We sought the biaxial strain in the (001) plane at which the mean nearest-neighbour distance of Sr2CrMoO6 (P4/mmm) reaches 2.0568 Å, within 0.0010 Å, using LDA calculations in VASP 6.6.1. The accessible settings are restricted to -1, 0, +1 and +2 %.

We started at 0 % and obtained 2.0542 Å. So far the result is too low. It is known that stretching a crystal usually moves its atoms apart. The search therefore moves to +1 %. There the value is 2.0593 Å. The search ends without a suitable setting. The neighbouring settings 0 % and +1 % bracket the target of 2.0568 Å. Both results lie outside the tolerance. The nearer result is 2.0593 Å, obtained at +1 %. Linear interpolation places the target at about +0.5 %.